The electron affinity across films with (100) faces that contain selenium: a search for a set value

This search looks for a crystal with an electron affinity of 4.89 eV, within 0.05 eV, among 15 films with (100) faces that contain selenium. Each candidate is calculated separately with PBEsol as implemented in Quantum ESPRESSO 7.5. Earlier calculations give the following values of band gap for the candidates.

| candidate | crystal structure | film | band gap (eV) |
|---|---|---|---|
| Zn2HgSeS2(100) | Imm2 | 7.9 Å | 1.50 |
| BiSbSe3(100) | Pnma | 17.4 Å | 0.93 |
| Zn3Hg3Te2Se4(100) | – | 11 Å, Te at the surface | 0.45 |
| PtGeSe(100) | Pca2_1 | 6.0 Å | 0.86 |
| Zn2TeSe(100) | Pmn2_1 | 6.2 Å | 2.16 |
| ZnCd4Se2S3(100) | Imm2 | 8.2 Å | 1.63 |
| Hg5SeS4(100) | I-4m2 | 8.4 Å | 0.61 |
| Cd3Hg2Se5(100) | I-4m2 | 4.3 Å | 1.47 |
| TeSe(100) | C2 | 22.3 Å | 0.25 |
| GaCu2BSe4(100) | I-4 | 10.8 Å | 0.29 |
| Sc2GeTe3Se(100) | Imm2 | 14.3 Å | 0.33 |
| Zn4CdSe5(100) | I-4m2 | 4.0 Å | 2.12 |
| Cd2HgSe2S(100) | Imm2 | 6.4 Å | 1.13 |
| Zn6Te5Se(100) | C2 | 19.1 Å | 1.42 |
| CsRbSe(100) | P4/nmm | 8.6 Å | 1.49 |

Earlier results show that for films with (100) faces that contain selenium the electron affinity is mostly smaller when the band gap is larger. The choice of candidates follows this trend. The first candidate is Zn6Te5Se(100), with a calculated electron affinity of 3.75 eV. The result is too low. The next candidate therefore has a smaller band gap: Zn3Hg3Te2Se4(100), at 0.45 eV, which gives 4.39 eV. This is below the target, so a crystal with a smaller band gap is taken next: TeSe(100), with a band gap of 0.25 eV. It gives 4.86 eV. With this result the target of 4.89 eV is met within the tolerance, and the search among the crystals ends here.